Screening crystals of space group P-6m2 for a given maximum zone-centre phonon frequency without LO shift

Among 11 crystals of space group P-6m2, the search looks for a maximum zone-centre phonon frequency without LO shift of 1318.82 cm⁻¹, allowing 20.00 cm⁻¹. Each candidate is calculated separately with rVV10 in the unnamed code. Earlier calculations give the bulk modulus of each candidate:

```json
[
  {"candidate": "NbWTe4", "bulk modulus (GPa)": 39},
  {"candidate": "NbWSe4", "bulk modulus (GPa)": 49},
  {"candidate": "InBPN", "bulk modulus (GPa)": 64},
  {"candidate": "GePbC2", "bulk modulus (GPa)": 56},
  {"candidate": "B2PN", "bulk modulus (GPa)": 88},
  {"candidate": "WMoTe4", "bulk modulus (GPa)": 40},
  {"candidate": "HfMoS4", "bulk modulus (GPa)": 50},
  {"candidate": "NbW3Se8", "bulk modulus (GPa)": 51},
  {"candidate": "TaMoS4", "bulk modulus (GPa)": 56},
  {"candidate": "NbWS4", "bulk modulus (GPa)": 57},
  {"candidate": "NbFeTe2Se2", "bulk modulus (GPa)": 39}
]
```

Previous results on crystals of space group P-6m2 indicate that the maximum zone-centre phonon frequency without LO shift is mostly higher when the bulk modulus is higher. This trend directs the search. Run 1: NbWSe4, with a maximum zone-centre phonon frequency without LO shift of 294.65 cm⁻¹. Since the value is below the target, the search moves to a higher bulk modulus. B2PN, at 88 GPa, yields 1322.18 cm⁻¹. With this result inside the tolerance, the crystal is identified and the search is complete after two runs.